Selecting from crystals of two elements by transverse speed of sound

We search among 11 crystals of two elements for one with a transverse speed of sound of 4.670 km/s within 0.070 km/s, computing one candidate at a time with MACE-MPA-0 in MACE. The table below lists the volume per atom of each candidate from earlier calculations.

```
candidate	structure	volume per atom (Å³)
FePd	NiAs type	14.074
Nb3Cd	Pm-3n	18.531
AlB2	P6/mmm	8.397
CdS	wurtzite	26.317
FeAu3	C2/m	16.765
ZnFe5	Cmmm	12.136
Nb3Al5	Pmmm	16.404
LiAl3	I4/mmm	16.276
ScRh5	P6/mmm	16.635
ZrPt8	I4/mmm	16.115
Bi2O5	Cmmm	17.920
```

Among crystals of two elements, a larger volume per atom has mostly gone together with a lower transverse speed of sound in earlier results, and the search makes use of this.

The search opens with FePd. Its transverse speed of sound is 2.559 km/s. This is too low, so we take a crystal with a smaller volume per atom next: AlB2, whose volume per atom is 8.397 Å³. It gives 4.696 km/s. The value meets the target of 4.670 km/s within the tolerance, so this crystal is the one we want.